## Screening crystals of space group Cm for a given band gap

The aim is to find, among 13 crystals of space group Cm, one whose band gap equals 1.301 eV within 0.100 eV. Candidates are calculated one at a time with PBEsol, using GPAW. Structural relaxation had been carried out with PBE before the present calculations.

For each candidate, the mean atomic mass is available in advance, as listed below.

```
candidate      mean atomic mass (u)
ScBiO3                         60.4
Al3GaO6                        24.7
Al8GaInSb10                    80.9
Al2Ga3InP6                     47.0
Al3Ga3In2N8                    39.5
AlGaIn3Sb5                    105.0
Al4GaIn3As2P6                  53.6
AlGa3As3N                      59.4
Si6Ge4SnC                      49.1
ScAl2N3                        23.5
GaInO3                         46.5
ZrHf3O8                        62.9
TaWCN                          97.7
```

For crystals of space group Cm, earlier results indicate that the band gap is mostly smaller where the mean atomic mass is higher. This trend guides the search.

The first candidate is Al4GaIn3As2P6, with a calculated band gap of 1.010 eV. Being below the target, the result calls for a lower mean atomic mass. The next candidate, Si6Ge4SnC at 49.1 u, gives 0.000 eV. The value for Si6Ge4SnC lies further from the target than expected from the mean atomic mass. This shows that the mean atomic mass is not all that counts. The search proceeds. To raise the result, we select Al3GaO6, with a lower mean atomic mass of 24.7 u. Its value is 3.569 eV. A straight line through the two most recent results meets the target at a mean atomic mass near 40.2 u. The nearest remaining candidate, Al3Ga3In2N8 with 39.5 u, gives 1.264 eV. This crystal meets the target, and no further candidates are examined.